We want the biaxial strain in the (001) plane at which the density of In4Se3 (Pnnm) reaches 5.896 g/cm³, within 0.020 g/cm³. PBEsol calculations in VASP 6.6.1 answer this. Our data set gives results at 0, +1.2, +2.4 and +3.6 % only.

Run one uses +1.2 % and yields 6.024 g/cm³.

Our current result is too high. Because stretching a crystal usually lowers its density, we choose +3.6 % next. That run gives 5.846 g/cm³.

A straight line through the last two runs reaches the target at about +2.9 %. The nearest available setting is +2.4 %. It gives 5.936 g/cm³.

We find no suitable setting. The target of 5.896 g/cm³ falls between the results for the neighbouring settings +2.4 % and +3.6 %. Both lie outside the tolerance. Of the two, +2.4 % comes closest with 5.936 g/cm³. Interpolating in a straight line, we estimate the target at about +2.9 %.